GaCuO2 (R-3m): finding the share of Ga replaced by In that gives the wanted Young's modulus

We calculate the Young's modulus of GaCuO2 (R-3m) with PBEsol in VASP 6.6.1 at several values of the share of Ga replaced by In, and stop when it reaches 121.33 GPa within 3.00 GPa. We restrict the search to 0, 33.3, 66.7 and 100 %, since the setup allows runs at these settings only.

The first result is 164.02 GPa, at 0 %. At the outermost setting the first run gives a value that is too high. The remaining candidates all lie on one side, and the next run, with 66.7 %, gives 120.05 GPa. That meets the tolerance, and the search for 121.33 GPa ends here. An interpolation between the runs puts the exact value of 121.33 GPa at about 64.8 %.